## Finding the biaxial strain in the (010) plane that gives Ga3AlAs4 (Cm) a set mean nearest-neighbour distance

GPAW 26.7.0 calculations with LDA guide the search. The target is a mean nearest-neighbour distance of 2.3839 Å for Ga3AlAs4 (Cm), within 0.0030 Å. We vary the biaxial strain in the (010) plane. We restrict the search to the settings we can compute, which are -4.5, -3, -1.5 and 0 %.

The search starts at −3 %, with a result of 2.3964 Å. Here stretching a crystal usually moves its atoms apart. Our result is too high, so −4.5 % is the sensible next step. It yields 2.3820 Å. That is close enough to 2.3839 Å, and we stop here after two runs. The runs bracket the target. Interpolation places exactly 2.3839 Å near −4.30 %.